Question: at which biaxial strain in the (110) plane does the in-plane stress of Ba2ScGaO4F2 (I4/mmm) reach 1.23 GPa, within 0.20 GPa? Calculations with LDA in Quantum ESPRESSO are used to answer it. Runs are possible only at the following settings: -1, -0.5, +0.5 and +1 %.

Starting point: -1 %, with a result of -2.64 GPa. So far the result is too low. It is known that more stretching needs more tensile stress. The next setting is therefore +0.5 %, and it yields 1.16 GPa. With this result inside the tolerance of the target, the search is complete.